The task is to find the strain along the line at right angles to a shortest lattice vector under uniaxial stress that brings the mean nearest-neighbour distance of GeBi2Te4 (single layer) to 3.0441 Å, within 0.0020 Å. Calculations with PBE in GPAW 26.7.0 answer it. We restrict the search to -1.6, -0.8, 0, +0.8 and +1.6 %, since the setup allows runs at these settings only.

We start at +0.8 % and get 3.0482 Å. The last run leaves the value too high. It is known that stretching a crystal usually moves its atoms apart. Accordingly, the next run takes 0 %, giving 3.0470 Å. A straight line through the last two runs reaches the target at about -1.93 %. The nearest available setting is -1.6 %, and it gives 3.0316 Å. The results at -1.6 % and 0 % bracket the target. We therefore try -0.8 %, between the two, and get 3.0391 Å. Neither -0.8 % nor 0 % reaches the tolerance, although 3.0441 Å lies between their results. The search therefore stops with 0 % as the nearest setting, giving 3.0470 Å, and estimates by a straight line that the target falls at about -0.29 %.